We want the density of HgS (P3_221) at 9.06 g/cm³, within 0.05 g/cm³. Calculations with PBEsol in the unnamed plane-wave code tell us which pressure achieves this. We restrict the search to 0, 0.3, 0.7, 3 and 5 GPa, since these are the only settings at which a run is possible.

We begin at 0 GPa, which gives 8.31 g/cm³. The value so far is too low. Since pressure raises the density, we move to 0.3 GPa, which gives 8.42 g/cm³. We fit a straight line to the last two runs and read off about 2.05 GPa. The run at 3 GPa, nearest to that, gives 9.07 g/cm³. The result matches 9.06 g/cm³ within the tolerance, which ends the search.